At what pressure does CuI (wurtzite) arrive at a volume per atom of 24.0 Å³, give or take 0.2 Å³? The search below answers this with PBEsol calculations in the unnamed plane-wave code. Runs are available at -2, -1, 0, 0.3, 0.7, 1.5, 5, 7.5 and 10 GPa and at no other settings.

A first calculation at 0 GPa yields 26.2 Å³. It is known that pressure lowers the volume per atom. Since the value found so far is too high, the search shifts accordingly to 1.5 GPa, where the result is 25.4 Å³. A linear estimate from the last two runs points to roughly 4.12 GPa, so the next run uses the nearest available setting, 5 GPa, and yields 24.1 Å³. The result sits close enough to the target to count as a hit, and the search finishes after three runs.

The table below lists every run described above, in the order in which it was carried out.

```
pressure (GPa)  volume per atom (Å³)
0                               26.2
1.5                             25.4
5                               24.1
```